The task is to find, among 10 crystals of two elements, one with a shear modulus of 20.17 GPa to within 4.00 GPa. Candidates are calculated one by one with PBEsol in the unnamed plane-wave code.

The following table gives, for each candidate, the volume per atom as found in earlier calculations.

```json
[
  {"candidate": "LaB6 (Pm-3m)", "volume per atom (Å³)": 10.1},
  {"candidate": "AlPt3 (Cu3Au type)", "volume per atom (Å³)": 14.5},
  {"candidate": "NaSb (P2_1/c)", "volume per atom (Å³)": 29.1},
  {"candidate": "LaSe (rock salt)", "volume per atom (Å³)": 27.3},
  {"candidate": "LaIn3 (Cu3Au type)", "volume per atom (Å³)": 26.0},
  {"candidate": "RuSi (P2_13)", "volume per atom (Å³)": 12.9},
  {"candidate": "TiO2 (Fd-3m)", "volume per atom (Å³)": 24.1},
  {"candidate": "VAu (P4/nmm)", "volume per atom (Å³)": 15.0},
  {"candidate": "Li5Zr2 (R-3m)", "volume per atom (Å³)": 19.2},
  {"candidate": "V2Ga (I4/mmm)", "volume per atom (Å³)": 13.5}
]
```

Among crystals of two elements, a larger volume per atom has mostly gone with a lower shear modulus in earlier results, and the choice is guided by this.

1. For VAu, the first candidate, the shear modulus comes out at 41.71 GPa.
2. With the result above the target, TiO2 follows, having a volume per atom of 24.1 Å³, which is larger. Its result is 17.44 GPa.

The result falls within the tolerance of the target, so this is the crystal being sought.